For Zn4SeS3 (Amm2), the mean nearest-neighbour distance depends on the share of S replaced by Te. The aim is to find the setting that gives 2.4432 Å within a tolerance of 0.0200 Å, and LDA calculations in SIESTA 5.4.2 are used for this. It is assumed that runs are possible at 0, 33.3, 66.7 and 100 % and at no other settings.

The first run, at 100 %, gives 2.5028 Å.

The first run was made at the extreme setting, and the value obtained is too high. Only settings on one side remain, so 33.3 % is taken next. It gives 2.3384 Å.

A straight-line estimate from the last two runs gives approximately 76 %. The nearest possible setting, 66.7 %, is taken, and a value of 2.4055 Å results.

No setting meets the tolerance. The neighbouring settings 66.7 % and 100 % give results on either side of 2.4432 Å, and the nearer of them, from 66.7 %, is 2.4055 Å. Linear interpolation between the two places the target at about 80 %.